Among 10 crystals that contain titanium, we look for one whose mean nearest-neighbour distance equals 2.6407 Å, within 0.0300 Å, calculating one candidate after another with PBEsol in VASP 6.6.1. The mean atomic mass of each candidate is already known and appears in the table below.

```
candidate	mean atomic mass (u)
TiGa3 (I4/mmm)	64.3
Zr2Ti2CN3 (R-3m)	41.5
Ti2TaVSi4 (Pmm2)	55.0
Ti3NbO8 (P-4m2)	30.4
Sr2TiMnO6 (Fm-3m)	37.4
HfTi2NbO8 (C222)	41.3
TiNbNi4 (F-43m)	62.6
TiCu4Ir (F-43m)	82.4
TiTaCu2 (Heusler)	89.0
TiAl (P-6m2)	37.4
```

The choice follows a trend in earlier results for crystals that contain titanium: where the mean atomic mass is higher, the mean nearest-neighbour distance is mostly larger as well.

We start with Ti2TaVSi4, which gives 2.5477 Å. To bring the result up toward the target, we choose a higher mean atomic mass: TiNbNi4 with 62.6 u, giving 2.4874 Å. Contrary to the rule of thumb, TiNbNi4 lands further from the target, which shows that the mean atomic mass is not the only factor. We continue. Since the value is too low, the next choice is TiGa3, with a higher mean atomic mass of 64.3 u. The calculation returns 2.6486 Å. With this result, the crystal matches the target, and the search finishes.